We ask at which biaxial strain in the (0001) plane the mean nearest-neighbour distance of Hf2Ru2AsP (P-6) reaches 2.5347 Å, within 0.0030 Å, and answer this with LDA calculations in VASP. Runs are available at -2, -1, 0, +1 and +2 % and at no other settings.

The first run, at -2 %, gives 2.4818 Å. The value so far is too low. Since stretching a crystal usually moves its atoms apart, the next run moved to -1 %, which gave 2.4942 Å. A straight line through the last two runs reaches the target at about +2.3 %. The nearest available setting is +2 %, which gives 2.5343 Å. This is close enough to 2.5347 Å to satisfy the tolerance, and the search stops at this point.